Finding the strain along [010] under uniaxial stress that gives Sc2In2P3F3 (C2) the minimum direct gap we want

Our goal here is a minimum direct gap of 1.644 eV for Sc2In2P3F3 (C2), within 0.007 eV. We vary the strain along [010] under uniaxial stress and calculate each setting with evGW0@r2SCAN in VASP. We take the crystal structures as relaxed beforehand with HSE06, and compute everything here on top of them. The settings we can actually compute are -3, -1.5, 0, +1.5 and +3 %, and that is the full list.

Our first try is at 0 %, and it comes out at 1.667 eV. That is too high, and one run doesn't tell us which way to go, so we try +3 % next, which gives 1.754 eV. Wrong direction. We go to the other side, to -1.5 %, and get 1.630 eV. The target of 1.644 eV falls between the results for -1.5 % and 0 %, two neighbouring settings, but neither result lands within the tolerance. The closer one is -1.5 %, at 1.630 eV. If we draw a straight line between the two results, it reaches 1.644 eV at about -0.9 %.

The table below lists every run from above, in the order we ran them.

```
strain (%)	minimum direct gap (eV)
0	1.667
3	1.754
-1.5	1.630
```